Tuning the in-plane stress of MgZnO2 (R-3m) by biaxial strain in the (0001) plane

For MgZnO2 (R-3m), the aim is an in-plane stress of -4.91 GPa within 0.90 GPa, reached by varying the biaxial strain in the (0001) plane. The runs use PBEsol in VASP. Runs can be carried out at -2.4, -1.2, +1.2 and +2.4 %, and at no other setting.

A first calculation at +2.4 % yields 7.93 GPa. It is known that more stretching needs more tensile stress. As the result so far is too high, the search moves to +1.2 %, where the value is 4.14 GPa.

The last two runs, joined by a straight line, point to roughly -1.7 %. At -1.2 %, the closest setting that can be used, the result is -4.51 GPa. This value lies within the tolerance of the target, so the search stops here.

In the order in which they were performed, the runs are as follows.

| strain (%) | in-plane stress (GPa) |
|---|---|
| 2.4 | 7.93 |
| 1.2 | 4.14 |
| -1.2 | -4.51 |